Band gap across crystals that contain lead: search for a target value

Which of 12 crystals that contain lead has a band gap of 2.76 eV, within 0.10 eV? We calculate the band gap for one candidate at a time with rev-vdW-DF2 in VASP.

Earlier calculations give the formation energy of each candidate, as listed below.

```
candidate,formation energy (eV/atom)
CdPb2Cl6 (P3m1),-1.22
Si6Ge3Pb2C5 (P3m1),0.35
SnPbTeSe (R3m),-0.43
Ge3PbTe2SeS (Pm),-0.24
Pb2OF2 (C2/m),-1.93
PbCSNCl (P2_1/m),-0.40
Ga2GePbTe2 (C2/m),-0.09
CdPbO2 (C2/m),-1.16
Ge2Pb5C5 (P3m1),1.37
WPbSe2S2 (P2/m),-0.36
ZnPb4Se4S (I4mm),-0.51
SiSnPbC (Pmm2),0.38
```

The choice follows a trend in earlier results for crystals that contain lead: where the formation energy is higher, the band gap is mostly smaller. The first candidate is Pb2OF2, with a band gap of 2.87 eV. Too high, so we turn to CdPb2Cl6, whose formation energy of −1.22 eV/atom is higher. It gives 2.66 eV. This meets the target of 2.76 eV, and the search stops after two runs.